Searching crystals of space group I-4m2 for a chosen band gap

The aim was to find, among 8 crystals of space group I-4m2, one whose band gap is 1.447 eV to within 0.070 eV, calculating candidates one after another with r2SCAN+D3(BJ)-ATM in the unnamed code. The table below lists the mean nearest-neighbour distance of each candidate, as known from earlier calculations.

\begin{tabular}{lr}
\hline
candidate & mean nearest-neighbour distance (Å) \\
\hline
Ga2CuPS2 & 2.302 \\
YTaSi2O8 & 1.713 \\
Ga3As2N & 2.238 \\
Ga3As2P & 2.404 \\
Zn2CdTe3 & 2.674 \\
TiSiO4 & 1.791 \\
ZrTiO4 & 1.980 \\
Al5GaIn2As8 & 2.477 \\
\hline
\end{tabular}

Earlier results for crystals of space group I-4m2 show that those with a larger mean nearest-neighbour distance mostly have a smaller band gap, which guides the choice among these candidates.

We started with YTaSi2O8, which gives 3.924 eV.

The value is above the target, and the next candidate therefore has a larger mean nearest-neighbour distance. For Ga3As2P, with 2.404 Å, the result is 1.465 eV.

The result falls within the tolerance, so this is the crystal the search was looking for.